### A target transverse speed of sound among crystals of space group Pm-3m that contain bromine

The question is which of 8 crystals of space group Pm-3m that contain bromine reaches a transverse speed of sound of 1.358 km/s, to within 0.020 km/s. Each candidate is calculated in turn using PBEsol in VASP. The following table gives the known mean atomic mass of each candidate.

```
candidate,mean atomic mass (u)
K3NaBr4,57.5
Na4I3Br,69.1
Cu3AgBr4,77.3
RbNa3Br4,59.3
Ca3AsBr3,62.1
KAg3Br4,85.3
Cs3LiBr4,90.7
Rb4IBr3,88.6
```

The next candidate was chosen using a trend from earlier results for crystals of space group Pm-3m that contain bromine: a higher mean atomic mass mostly goes with a lower transverse speed of sound. Cu3AgBr4 is calculated first, with a result of 1.435 km/s. The value lies above the target. The next candidate, KAg3Br4, has a higher mean atomic mass of 85.3 u and gives 1.382 km/s. A straight line through the last two results puts the target at a mean atomic mass of about 88.9 u. Of the remaining candidates, Rb4IBr3 comes nearest (88.6 u), and it gives 1.361 km/s. The search stopped here, since this crystal gives the required value within the tolerance.